We search for the biaxial strain in the (0001) plane that brings the volume per atom of ZnSiAsP (R3m) to 20.5 Å³ within 0.1 Å³, using vdW-DF-cx in SIESTA 5.4.2. The setup permits calculations at -3, -2, -1 and 0 % and at no other settings.

The search begins at -3 %, which gives 19.9 Å³.
The current result is too low, and stretching a crystal usually gives it more volume. The search therefore tries -2 % next and obtains 20.2 Å³.
The linear estimate from the last two runs puts the target near -1.0 %. We run the closest setting, -1 %, and get 20.5 Å³.
The target is met at -1 %, where the value is 20.5 Å³. The search uses three runs.